# Screening selenium-doped crystals for a target change in volume per atom

Which of 10 selenium-doped crystals has a change in volume per atom of -0.512 %, within 0.070 %? The change in volume per atom is calculated for one candidate at a time with PET-MAD-S 1.6 in UPET 0.3.1. Earlier calculations give the following values of distance to the site's neighbours for the candidates.

```
candidate,crystal structure,defect,mean distance to neighbours (Å)
KTiPBr2,P-6m2,"Se-doped, cell of 35 atoms",2.540
Hf5Te4,I4/m,"Se-doped, cell of 27 atoms",2.795
In2SbAs,P4mm,"Se-doped, cell of 32 atoms",2.440
Ga6In2Sb3As5,P3m1,"Se-doped, cell of 48 atoms",2.661
Ga2SbAs,R3m,"Se-doped, cell of 32 atoms",2.611
Mg3TeC,Pm-3m,"Se-doped, cell of 40 atoms",3.112
In2IBr,Amm2,"Se-doped, cell of 24 atoms",2.775
Ti2P,P-62m,"Se-doped, cell of 27 atoms",2.669
Al5GaAs3N3,P3m1,"Se-doped, cell of 48 atoms",2.453
Y2AsBr3,P4/mmm,"Se-doped, cell of 24 atoms",2.963
```

Earlier results for selenium-doped crystals show that those with a larger distance to the site's neighbours mostly have a smaller change in volume per atom. This guides the choice of candidates. Starting with Se-doped Ga6In2Sb3As5, the calculation gives -0.618 %. This is too low, so a crystal with a smaller distance to the site's neighbours comes next: Se-doped Ga2SbAs, whose distance to the site's neighbours is 2.611 Å. It gives -0.529 %. Since the result falls within the tolerance of the target, this crystal is the answer and the search ends.